Which biaxial strain in the (001) plane brings the band gap of InBAsP (Pmn2_1) to 0.731 eV, within 0.007 eV? Calculations with GLLB-SC in GPAW 26.7.0 can answer this. The crystal structures had been relaxed with PBEsol before these calculations. No settings other than -2.4, -1.6, -0.8 and 0 % can be used for the runs.

At −0.8 %, the calculation gives 0.639 eV. Because the result is too low and the trend is not yet known, I ran a second calculation at −1.6 %. The result was 0.685 eV. Linearly, the target would be reached at about −2.40 %. The nearest setting available is −2.4 %, and it yields 0.733 eV. At −2.4 %, the result of 0.733 eV meets the target of 0.731 eV. This took three runs.

Below is a summary of every run mentioned above, listed in the order in which it was made.

| strain (%) | band gap (eV) |
|---|---|
| −0.8 | 0.639 |
| −1.6 | 0.685 |
| −2.4 | 0.733 |